Question: which share of Hg replaced by Zn brings the lattice parameter a of HgSe (zinc blende) to 5.7655 Å, within 0.0300 Å? We use PBEsol calculations in GPAW to find out. Only the settings 0, 25, 50, 75 and 100 % can be used for the runs.

Run 1 is at 100 %. We get 5.6334 Å. The first setting was at the edge of the range. Its result is too low. The remaining settings all lie on one side of it. Next comes 50 %, which gives 5.8879 Å. A straight line through the last two runs reaches the target at about 74 %. The nearest available setting is 75 %. It gives 5.7595 Å. This is within the tolerance, so the search ends.

For reference, the table below lists the runs in the order in which they were carried out.

<table>
<tr><th>share replaced (%)</th><th>a (Å)</th></tr>
<tr><td>100</td><td>5.6334</td></tr>
<tr><td>50</td><td>5.8879</td></tr>
<tr><td>75</td><td>5.7595</td></tr>
</table>